Our goal is a mean nearest-neighbour distance of 2.96 Å for MgI2 (R-3m), within 0.01 Å, and the setting we can change is the biaxial strain in the (0001) plane. We find it by running r2SCAN+rVV10 calculations in VASP. The settings available to us are limited to -1.5, 0, +1.5 and +3 %, so the search has to stay within these values.

To start, we run the calculation at +1.5 %. It gives 2.94 Å.

The value so far is too low. We know that stretching a crystal usually moves its atoms apart, so the next setting should lie on the side this points to. We try +3 %, which gives 2.96 Å. This run, at +3 %, gives 2.96 Å and so meets the target. We are done after two runs.